Question: at which thickness of a film with (100) faces does the mean nearest-neighbour distance of CuSbS2 (Pnma) reach 2.3329 Å, within 0.0007 Å? Calculations with r2SCAN+rVV10 in the unnamed plane-wave code answer it. The set of possible settings is fixed. It consists of 6, 9, 12 and 15 Å.

The search begins at 15 Å, with a result of 2.3308 Å. The first run used a setting at one end of the range. Its result was too low. Only settings on one side remain. The next run uses 9 Å and gives 2.3346 Å. The results at 9 Å and 15 Å bracket the target. So 12 Å is next. Result: 2.3328 Å. The value 2.3328 Å at 12 Å is within tolerance. The search ends after three runs.